Here the pressure is varied until the calculated density of MgAlGaSe4 (I-4) lies within 0.020 g/cm³ of 4.548 g/cm³. All runs use PBEsol in the unnamed code. Runs are possible only at the following settings: 0, 1, 2 and 4 GPa.

The search begins at 0 GPa, where the calculation gives 4.144 g/cm³. The value obtained so far is too low. Because pressure raises the density, the search moves to 1 GPa, which gives 4.256 g/cm³. Drawing a straight line through the two most recent results puts the target near 3.6 GPa, so the next run uses the closest available setting, 4 GPa, and obtains 4.541 g/cm³. This meets the target within the allowed tolerance, and the search ends with three runs in total.

For reference, the runs described so far are listed below in the order in which they were performed.

| pressure (GPa) | density (g/cm³) |
|---|---|
| 0 | 4.144 |
| 1 | 4.256 |
| 4 | 4.541 |